### Determination of the biaxial strain in the (010) plane that sets the strain normal to the plane of HfTi2VO8 (Cmmm)

The aim is to find the biaxial strain in the (010) plane at which HfTi2VO8 (Cmmm) has a strain normal to the plane of -0.29 %, within 0.06 %. The strain normal to the plane is calculated with LDA in VASP 6.6.1. Runs are possible only at the following settings: -1.6, -0.8, +0.8 and +1.6 %.

Starting point: -1.6 %, with a result of 0.56 %. The current value is too high. Since a crystal that is stretched in a plane usually gets thinner across it, the next run moves to -0.8 %, which gives 0.28 %.

The last two runs define a straight line that meets the target at about +0.83 %. At +0.8 %, the nearest setting available, the result is -0.27 %. This meets the target of -0.29 % within the tolerance, and the search is complete after three runs.

For reference, the runs described above are listed below in order of execution.

| strain (%) | normal strain (%) |
|---|---|
| -1.6 | 0.56 |
| -0.8 | 0.28 |
| 0.8 | -0.27 |